At which share of Cd replaced by Pb does the lattice parameter a of TiCd (P4/nmm) come to 2.934 Å, within 0.003 Å? Calculations with PBEsol, carried out in VASP 6.6.1, are used to answer this. Runs are possible at 0, 5.56, 12.5 and 25 %, and at no intermediate or other setting.

A first run is made at 5.56 %. It gives 2.873 Å.

This is below the target. To learn which way to go, a second run is made at 25 %, which gives 2.933 Å. The target is thus met within the tolerance, and the search concludes after two runs.